This search goes through 10 films with (010) faces to find one whose electron affinity is 4.67 eV, within 0.10 eV. Candidates are run one at a time with PBE0@PBE in GPAW. The relaxation of the structures was carried out with PBEsol, before the calculations reported here.

We start from the band gap of the candidates, taken from earlier calculations and collected in the table below.

```
candidate,crystal structure,film,band gap (eV)
GaIn2As2P(010),Cm,8.3 Å,2.46
Na2CdSnSe4(010),C2/m,6.0 Å,2.29
Si5Ge(010),Imm2,"17.4 Å, H-capped",2.02
Al3AsP2(010),Imm2,5.9 Å,1.45
Ca2ZrSnS6(010),P2_1/c,10.5 Å,2.52
CaZnF4(010),Cmmm,14.1 Å,7.68
CsI3(010),Pnma,10.2 Å,3.36
Al2GaIn3As3P3(010),Cm,18.4 Å,2.35
Rb2K3Cl5(010),C2/m,5.3 Å,6.20
PbF2(010),Pnma,9.6 Å,6.26
```

In earlier results for films with (010) faces, the electron affinity has mostly been smaller where the band gap is larger, so the band gap serves as a guide for picking candidates. Our first calculation, for Al2GaIn3As3P3(010), gives an electron affinity of 3.58 eV. The result is below the target. We move to a crystal with a smaller band gap, Al3AsP2(010) at 1.45 eV, and obtain 4.71 eV. This is the crystal the search was looking for.